Adjusting the share of S replaced by Te to obtain a chosen mean nearest-neighbour distance for GaInS2 (R3m)

To find out at which share of S replaced by Te the mean nearest-neighbour distance of GaInS2 (R3m) equals 2.56 Å to within 0.01 Å, a series of PBE+D3(BJ) calculations was run in the unnamed code. Only the settings 0, 25, 50, 75 and 100 % were available for the runs.

I started with a run at 75 %, which gives 2.65 Å. This value is higher than the target, and to find out which way to go a second run was made at 25 %, which gives 2.52 Å. A linear estimate from the last two runs puts the target near 40 %, so I chose the nearest available setting, 50 %, where the result is 2.59 Å. Neither 25 % nor 50 % meets the tolerance, although the target of 2.56 Å lies between their results and the two settings are neighbours. The closest result is 2.59 Å, from 50 %. Drawing a straight line between both results gives about 39 % for the target.